The task is to find, among 12 crystals that contain oxygen, a crystal whose elastic constant C33 is 672 GPa within 20 GPa. We use PBEsol in CP2K 2026.2 and calculate one candidate after the other. The table below lists the formation energy for each candidate, taken from earlier calculations.

```
candidate           formation energy (eV/atom)
BaSr2CaSb2O (I4mm)                      -1.577
ZnO (P4_2/mnm)                          -1.412
KCoO2 (R-3m)                            -1.241
SiO2 (rutile)                           -2.752
CuScO2 (R-3m)                           -2.418
CsNbO3 (P4mm)                           -2.495
HfO2 (P4_2/nmc)                         -3.702
Cd2SeO (P-4m2)                          -0.724
CaTaNO2 (P4/mmm)                        -2.491
LuTaPb2O6 (R3)                          -2.349
BaTaNO2 (P4/mmm)                        -2.515
CaHgC2O6 (R-3)                          -1.629
```

To choose the next candidate, we use a trend seen in earlier results for crystals that contain oxygen: those with a higher formation energy mostly have a lower elastic constant C33.

Starting with ZnO, we get an elastic constant C33 of 230 GPa.

The result is below the target. We therefore pick a crystal with a lower formation energy, SiO2 (-2.752 eV/atom), and get 685 GPa.

The result is within the tolerance, and this crystal is the one the search was after.